The question here is at which biaxial strain in the (110) plane the mean nearest-neighbour distance of Ba2ZrSnO6 (P4/mmm) reaches 2.2215 Å, within 0.0030 Å. Calculations with rigid-ion Morse in LAMMPS answer it. One thing to be aware of is that the setting cannot be varied freely. Runs are possible at -2.4, -1.2, 0, +1.2 and +2.4 % and at no other values.

At 0 %, the starting point, the result is 2.2403 Å.

The current result is too high, and stretching a crystal usually moves its atoms apart. Putting those two together, the next setting to try was −2.4 %. It gave 2.2028 Å.

The last two points, joined by a straight line, hit the target at about −1.2 %. The nearest setting to that is −1.2 %, which comes out at 2.2219 Å.

Since this is within the tolerance, the search is finished, with three runs in total.